Which of 13 crystals that contain tellurium has a minimum direct gap of 2.250 eV, within 0.100 eV? This is answered by calculating the minimum direct gap of one candidate at a time, with PBE0 in VASP. The geometries were not relaxed with the method used for the values here, but with PBEsol. For every candidate, the mean atomic mass is already known. It is given in the following table.

| candidate | structure | mean atomic mass (u) |
|---|---|---|
| HgTe | zinc blende | 164.09 |
| ZnCd2Te3 | Imm2 | 112.17 |
| ZnCdTeSe | R3m | 96.09 |
| MgTe | P6_3mc | 75.95 |
| Rb2Te | antifluorite | 99.51 |
| Zn2TeS | P3m1 | 72.60 |
| Zn2HgTeSe2 | P3m1 | 102.82 |
| K2Te3 | Pnma | 92.20 |
| Mg2TeS | P3m1 | 52.07 |
| Cd3Te2Se | Imm2 | 111.90 |
| Sc2GeTe2Se2 | Imm2 | 82.24 |
| TlBiTe2 | R-3m | 167.14 |
| Mg2Hg2TeSe3 | R3m | 101.79 |

Among crystals that contain tellurium, earlier results suggest that the minimum direct gap mostly falls as the mean atomic mass rises. The search uses this to choose the next candidate.

Mg2Hg2TeSe3 is calculated first, with a result of 1.475 eV. To bring the result up, the search picks a crystal with a lower mean atomic mass: MgTe (75.95 u). It gives 3.944 eV. A linear estimate from the last two results places the target near a mean atomic mass of 93.68 u. The closest remaining candidate is K2Te3, at 92.20 u. It gives 2.274 eV. It matches the target of 2.250 eV, so the search ends here.